This brief searches 11 crystals of four elements for a longitudinal speed of sound of 4.668 km/s within 0.200 km/s. Candidates are calculated one by one with MACE-MPA-0 in MACE.

For each candidate, the mean nearest-neighbour distance from earlier calculations is as follows.

```json
[
  {"candidate": "GdTlTeSe (R3m)", "mean nearest-neighbour distance (Å)": 3.1064},
  {"candidate": "AlInAg2O4 (P-31m)", "mean nearest-neighbour distance (Å)": 2.0317},
  {"candidate": "Al5GaAs5P (Cm)", "mean nearest-neighbour distance (Å)": 2.4452},
  {"candidate": "NaLaHf2O6 (Cmmm)", "mean nearest-neighbour distance (Å)": 2.1741},
  {"candidate": "Ti3Nb3C2N4 (P3m1)", "mean nearest-neighbour distance (Å)": 2.1515},
  {"candidate": "Ba2NbAlO6 (Fm-3m)", "mean nearest-neighbour distance (Å)": 2.1635},
  {"candidate": "YNbCd2O6 (Cc)", "mean nearest-neighbour distance (Å)": 2.0749},
  {"candidate": "MnFePd5Pt (Pmmm)", "mean nearest-neighbour distance (Å)": 2.7500},
  {"candidate": "ScZrAgHg5 (Amm2)", "mean nearest-neighbour distance (Å)": 2.9848},
  {"candidate": "Si2As3PO14 (P1)", "mean nearest-neighbour distance (Å)": 1.6711},
  {"candidate": "HfTa2Nb2N5 (I4mm)", "mean nearest-neighbour distance (Å)": 2.2137}
]
```

For crystals of four elements, earlier data link a larger mean nearest-neighbour distance to a lower longitudinal speed of sound in most cases, and this steers the selection.

1. First comes NaLaHf2O6. Its longitudinal speed of sound is 6.053 km/s.
2. That is too high. The next candidate has a larger mean nearest-neighbour distance: Al5GaAs5P (2.4452 Å), which gives 5.985 km/s.
3. The last result is too high, so a crystal with a larger mean nearest-neighbour distance comes next: MnFePd5Pt, at 2.7500 Å. It gives 4.785 km/s.

That matches the target of 4.668 km/s within the tolerance, so this is the crystal looked for, found after three runs.